At which biaxial strain in the (001) plane does the band gap of Si5GeN8 (Pm) come to 5.60 eV, within 0.04 eV? We find out with HSE06@PBE in GPAW 26.7.0. We take the structures as relaxed with PBEsol. Only a fixed set of settings is available: -1.5, 0, +1.5 and +3 %.

The first run, at +1.5 %, gives 5.32 eV. The result lies too low. A single run cannot show the trend. We test -1.5 % and get 5.72 eV. The last two runs give a linear estimate of about -0.6 %. We choose 0 %, the closest setting, and find 5.60 eV. This lies within the tolerance of the target, so the search ends.

The table below gives the runs in the sequence they were made.

| strain (%) | band gap (eV) |
|---|---|
| 1.5 | 5.32 |
| -1.5 | 5.72 |
| 0 | 5.60 |